### Search over biaxial strain in the (001) plane for a prescribed minimum direct gap of LiGeBO4 (I-4)

To identify the biaxial strain in the (001) plane giving a minimum direct gap of 4.95 eV (tolerance 0.01 eV) for LiGeBO4 (I-4), we performed PBEsol calculations in VASP 6.6.1 at several settings. Runs are available at -2.4, -1.2, 0, +1.2 and +2.4 % and at no other settings.

The initial setting of −2.4 % results in 5.09 eV. Since the first run was made at an extreme setting and the value obtained was too high, the remaining settings all lie on one side. Of these, −1.2 % is the next, and it gives 5.04 eV. A linear estimate based on the last two points places the target near +1.0 %. We therefore ran at +1.2 %, the closest setting available, and obtained 4.91 eV. A straight line through the last two runs reaches the target at about +0.5 %. The nearest available setting is 0 %, which gives 4.97 eV. The search ends without a setting inside the tolerance. The results for 0 % and +1.2 %, which are neighbours in the list of available settings, bracket the target of 4.95 eV. The nearer result is that for 0 %, namely 4.97 eV, and a straight line between the two would meet the target at about +0.4 %.